The question is which of 9 crystals that contain magnesium has a Young's modulus of 27.01 GPa, within 4.00 GPa. The Young's modulus is calculated with PBEsol in VASP 6.6.1, one candidate at a time. Earlier calculations provide the formation energy of all candidates, as summarized below.

\begin{tabular}{lrr}
\hline
candidate & structure & formation energy (eV/atom) \\
\hline
Mg3PbSe2S2 & Cmmm & -1.073 \\
MgMn3Te4 & P-43m & -0.106 \\
MgCd2Te3 & I-4m2 & -0.522 \\
Mg2ZrTiO6 & P4/mmm & -2.585 \\
Mg3ZnSiGeO8 & P3m1 & -2.398 \\
CaMg2Sb2 & P-3m1 & -0.720 \\
K2MgH4 & I4/mmm & -0.289 \\
MgSnAs2 & I-42d & -0.271 \\
Na2MgSeS & I2\_12\_12\_1 & -1.077 \\
\hline
\end{tabular}

Earlier results for crystals that contain magnesium show that those with a higher formation energy mostly have a lower Young's modulus, and this guides the choice of candidates.

1. For MgSnAs2, the first candidate, the result is 56.57 GPa.
2. This is too high, so a crystal with a higher formation energy is next: MgMn3Te4, with -0.106 eV/atom. It gives 29.20 GPa.

This crystal is the one sought, which ends the search after two runs.